A screen of crystals of space group Cmmm for a chosen heat capacity at 300 K

The aim is to find, among 12 crystals of space group Cmmm, a crystal with a heat capacity at 300 K of 14.98 J/(K·mol of atoms), accepted within 0.10 J/(K·mol of atoms). Each candidate is calculated separately with PBEsol, using VASP. The candidates are listed below together with their mean atomic mass, which does not need to be calculated.

| candidate | mean atomic mass (u) |
|---|---|
| Si3GeO8 | 23.7 |
| Al3Pd5 | 76.6 |
| ZrHfNi4Si4 | 61.7 |
| NbMo3 | 95.2 |
| SrCaRu4P4 | 65.6 |
| NbAl | 59.9 |
| TaMo | 138.4 |
| Al3Pt5 | 132.0 |
| ScAlIn2N4 | 44.7 |
| TiAl2 | 33.9 |
| Al3Ni5 | 46.8 |
| ZrHfCo4Si4 | 61.8 |

The choice of candidates is guided by earlier results for crystals of space group Cmmm: there, a higher mean atomic mass mostly comes with a higher heat capacity at 300 K.

For the first candidate, Al3Pd5, the calculation gives 23.91 J/(K·mol of atoms).

Because the value is too high, the search turns to Si3GeO8, which has a lower mean atomic mass (23.7 u). The calculation gives 14.98 J/(K·mol of atoms).

This crystal is the one that was looked for, so the search ends here.